The task is to find, among 16 films that contain titanium, a crystal whose work function is 4.7 eV within 0.1 eV. The calculations use PBE in Quantum ESPRESSO 7.5. They are done one candidate at a time.

The following table lists the mean nearest-neighbour distance of the candidates. All values come from earlier calculations.

| candidate | crystal structure | film | mean nearest-neighbour distance (Å) |
|---|---|---|---|
| TiAlNi2(110) | Heusler | 8.3 Å | 2.47 |
| ZrTi3N4(11-20) | R-3m | 4.6 Å | 2.09 |
| TiCu2Mo(010) | Pmn2_1 | 9.6 Å | 2.54 |
| Hf2Ti2CN(010) | Cmmm | 11.4 Å | 2.15 |
| HfTiN(010) | Pmn2_1 | 10.4 Å | 2.13 |
| TiNiSi(100) | Pnma | 12.3 Å | 2.39 |
| TiN(001) | rock salt | 4.3 Å | 2.05 |
| Zr3Ti2N5(100) | C2/m | 3.5 Å | 2.05 |
| TiNbCN(110) | P4/mmm | 6.6 Å | 2.12 |
| Ti2NbN3(100) | C2/m | 6.5 Å | 2.06 |
| Zr2HfTiN2(010) | Amm2 | 15.4 Å | 2.18 |
| TiC(110) | rock salt | 9.2 Å | 2.08 |
| TiTaW2(010) | Cmm2 | 6.9 Å | 2.72 |
| Ti2BrN(11-20) | P-6m2 | 9.3 Å | 2.20 |
| HfTi4N5(001) | Immm | 22.9 Å | 2.10 |
| TiSi(010) | Cmmm | 10.5 Å | 2.63 |

Among films that contain titanium, a larger mean nearest-neighbour distance mostly goes with a larger work function. Earlier results show this. It guides which candidate to try next. We calculate TiSi(010) first. Its work function is 3.7 eV. Below the target, so we move to a larger mean nearest-neighbour distance. TiTaW2(010) (2.72 Å) yields 4.7 eV. This crystal is the one sought. The search took two runs.